# Finding the biaxial strain in the (001) plane at which RbCeSeO (Pmm2) reaches a target volume per atom

At which biaxial strain in the (001) plane does RbCeSeO (Pmm2) attain a volume per atom of 30.827 Å³ within 0.030 Å³? I address this question with PBEsol in the unnamed plane-wave code. For this question I was limited to 0, +1.2, +2.4 and +3.6 %.

My first run, at 0 %, gives 30.477 Å³.

At this point my result was too low. It is known that stretching a crystal usually gives it more volume, so the next setting I chose was +2.4 %, and it yielded 30.842 Å³. This matches the target of 30.827 Å³ within the tolerance, so I stopped the search after two runs.